Sought is the biaxial strain in the (110) plane that brings the minimum direct gap of Li2S (antifluorite) to 3.77 eV, to within 0.02 eV, as calculated with PBEsol in SIESTA 5.4.2. The setting must be one of -1.5, 0, +1.5 and +3 %, as no other runs are possible.

The first run, at 0 %, gives 4.16 eV.

Too high so far. A second run at -1.5 %, needed to see the direction, gives 4.23 eV.

Turning around after the wrong step, the run at +3 % gives 3.78 eV.

Here the result meets the target of 3.77 eV within the tolerance, and the search is finished.